Finding the biaxial strain in the (001) plane that gives Ag3Sn (Pmmn) a target strain normal to the plane

At which biaxial strain in the (001) plane does the strain normal to the plane of Ag3Sn (Pmmn) come to -2.67 %, within 0.30 %? Calculations with PBEsol in SIESTA 5.4.2 answer the question. Runs exist only at the following settings: -2.4, -1.2, +1.2 and +2.4 %.

Starting at +1.2 %, the calculation gives -1.36 %.

So far the result is too high. Because a crystal that is stretched in a plane usually gets thinner across it, the next run uses +2.4 % and obtains -2.62 %.

This value falls within the tolerance of the target, so the search ends here after two runs.